Find, among 13 crystals that contain nickel, one with a c-axis thermal expansion coefficient at 300 K of 8.6 ×10⁻⁶/K within 0.3 ×10⁻⁶/K. Each candidate is calculated in turn with PBEsol in VASP 6.6.1. Start from bulk modulus, known for each candidate from earlier calculations.

| candidate | structure | bulk modulus (GPa) |
|---|---|---|
| AlNiCu | P3m1 | 150 |
| NiRu | R-3m | 285 |
| VNi3 | I4/mmm | 241 |
| NiRh3 | P-6m2 | 274 |
| NiCu3 | P-6m2 | 181 |
| Ga3Ni2 | P-3m1 | 144 |
| NiTe | NiAs type | 118 |
| K2NiCl4 | P4/mmm | 15 |
| NiIrRu2 | P-6m2 | 322 |
| NiCuSb2 | P-3m1 | 109 |
| NiCu | R-3m | 199 |
| NiAs | NiAs type | 155 |
| NiS | NiAs type | 160 |

Earlier results for crystals that contain nickel show bulk modulus and c-axis thermal expansion coefficient at 300 K mostly moving in opposite directions: a higher bulk modulus, a smaller c-axis thermal expansion coefficient at 300 K. The next candidate is chosen accordingly.

1. First, Ga3Ni2. Its c-axis thermal expansion coefficient at 300 K comes out as 10.4 ×10⁻⁶/K.
2. This is too high, so a crystal with a higher bulk modulus comes next: NiAs, with a bulk modulus of 155 GPa. It gives 14.9 ×10⁻⁶/K.
3. Against the rule of thumb, NiAs lands further from the target. Clearly bulk modulus alone does not decide, and we continue. To bring the value down, we choose a higher bulk modulus. NiCu has 199 GPa and gives 13.4 ×10⁻⁶/K.
4. Too high, so the next pick has a higher bulk modulus: NiRh3, 274 GPa, giving 10.1 ×10⁻⁶/K.
5. A linear estimate places the target at about 308 GPa in bulk modulus. Of the remaining crystals, NiIrRu2 (322 GPa) is nearest. Result: 8.1 ×10⁻⁶/K.
6. Linear estimate from the last two results: a bulk modulus of about 310 GPa. The closest remaining candidate is NiRu, at 285 GPa. It gives 8.4 ×10⁻⁶/K.

This is the one looked for. It agrees with 8.6 ×10⁻⁶/K within the tolerance.